Our question concerns Si2GeO6 (C222): what biaxial strain in the (010) plane brings its volume per atom to 14.86 Å³, give or take 0.02 Å³? To find out, we run PBEsol calculations in VASP. The calculations in this exercise can only be run at the following settings: 0, +1, +2 and +3 %.

At +3 %, where we start, the calculation gives 14.97 Å³. Our current result is too high, and we know that stretching a crystal usually gives it more volume. This tells us which side of the range to search, and the next run, with +2 %, gives 14.87 Å³. The result is within the accepted tolerance, so we can stop.